Aim: among 12 crystals of space group Cmcm that contain chlorine, find one with a band gap of 6.2 eV, within 0.2 eV. Candidates are calculated one by one with r2SCAN in GPAW.

The mean atomic mass of each candidate is already known and is listed below.

```
candidate   mean atomic mass (u)
CsAu2Cl3                   105.5
CsKCl2                      60.7
CsAgCl2                     77.9
CsAg2BrCl2                  83.2
CsNaCl2                     56.7
CsLi2Cl3                    42.2
CsCu2Cl3                    61.1
AgCl                        71.7
AuTe2Cl                    121.9
CsAg2Cl3                    75.8
NaBCl4                      29.3
CsInCl2                     79.7
```

Earlier results suggest a rule for crystals of space group Cmcm that contain chlorine. Those with a higher mean atomic mass mostly show a smaller band gap, and the next candidate is picked accordingly.

For AgCl, the first candidate, the band gap is 1.0 eV.

The result falls short. Choosing a lower mean atomic mass leads to NaBCl4 (29.3 u), which gives 6.3 eV.

The crystal matches the target of 6.2 eV, so no further crystals need checking.